## Finding the pressure that gives HfO2 (P4_2/nmc) a chosen c-axis thermal expansion coefficient at 300 K

For HfO2 (P4_2/nmc), the question is at which pressure the c-axis thermal expansion coefficient at 300 K reaches 10.7 ×10⁻⁶/K, within 0.2 ×10⁻⁶/K. Calculations with r2SCAN in VASP 6.6.1 answer it one run at a time. The calculations can only be carried out at a fixed set of settings, namely 0, 2.5, 5 and 7.5 GPa.

We begin at 0 GPa, which gives 13.3 ×10⁻⁶/K.

The first run already used a setting at one end of the available range, and its result came out too high. That leaves only settings on one side to try, so the next run uses 2.5 GPa. It gives 11.8 ×10⁻⁶/K.

Drawing a straight line through the two most recent results points to about 4.3 GPa. We take the closest setting, 5 GPa, and get 10.7 ×10⁻⁶/K.

With this, the target of 10.7 ×10⁻⁶/K is met within the tolerance, and no further runs are needed.